The question is at which biaxial strain in the (001) plane the maximum atomic spin moment of Fe3NiSi (P2_13) comes to 2.194 μB, within 0.008 μB. The runs use PBEsol in VASP. The available settings are 0, +1.2, +2.4 and +3.6 %. No other setting can be run.

First run at 0 %. Result: 2.126 μB. The value from the first run is too low. That run used an extreme setting, so only one direction is left. We take +2.4 % next. The result is 2.212 μB. Since the target lies between the results at 0 % and +2.4 %, the next run is at +1.2 %. It gives 2.171 μB. The search ends without a match. The target 2.194 μB lies between the results for +1.2 % and +2.4 %. These are neighbouring settings. Both results miss the tolerance. Setting +2.4 % comes closest, at 2.212 μB. Linear interpolation gives about +1.9 %.